# Adjusting the in-plane stress of NbP (I4_1md) by biaxial strain in the (001) plane

Calculations with PBEsol in Quantum ESPRESSO 7.5 are carried out at several settings of biaxial strain in the (001) plane in order to determine where the in-plane stress of NbP (I4_1md) reaches 7.216 GPa, within 0.800 GPa. The set of admissible settings is restricted to -2, -1, +1 and +2 %.

An initial calculation at +1 % yields 4.040 GPa. The present value is too low. As more stretching needs more tensile stress, the appropriate next setting is +2 %. The calculation at this setting gives 7.639 GPa. This is sufficiently close to 7.216 GPa, and the search concludes at this point.